Question: which of 10 crystals that contain lead has a minimum direct gap of 2.726 eV, within 0.060 eV? The minimum direct gap is calculated for one candidate at a time with revPBE in SIESTA 5.4.2. All geometries come from an earlier relaxation with PBE.

Known values of mean atomic mass for all candidates are given in the following table.

| candidate | structure | mean atomic mass (u) |
|---|---|---|
| Ba2Sn3PbO9 | P4/mmm | 65 |
| ZrHfPb2O6 | P4/mmm | 78 |
| Sr2HfPbO6 | P4/mmm | 66 |
| SrZrTiPbO6 | I-4 | 53 |
| CaAl4PbTe8 | P422 | 98 |
| CaAl4PbS8 | P422 | 44 |
| MgPbSeS | R3m | 86 |
| CdPbS2 | R3m | 96 |
| CaTiSnPbO6 | I-4 | 51 |
| ZrSnPb2O6 | P4/mmm | 72 |

Earlier results for crystals that contain lead show that those with a higher mean atomic mass mostly have a smaller minimum direct gap. This guides the choice of candidates. Run 1: MgPbSeS, with 1.321 eV. Since the result falls short, CaTiSnPbO6 is chosen for its lower mean atomic mass of 51 u. Result: 2.436 eV. With the result too low, the search moves to CaAl4PbS8, whose mean atomic mass is 44 u, a lower value. It yields 3.310 eV. After three runs, the search ends without a candidate. The guiding rule and the data collected place the required mean atomic mass between 44 u and 51 u, and no remaining untried candidate lies there. Closest result: CaTiSnPbO6, with 2.436 eV.